At which pressure does the density of ScAl3N4 (Pm-3m) reach 4.22 g/cm³, within 0.01 g/cm³? We answer this with PBE calculations in VASP. Settings available for runs: 0, 4, 8 and 12 GPa. Intermediate values are not covered.

Starting at 8 GPa, the result is 4.16 g/cm³.

Pressure raises the density. With the value so far too low, the search continues at 12 GPa, which yields 4.22 g/cm³. This is within the tolerance, so the search ends.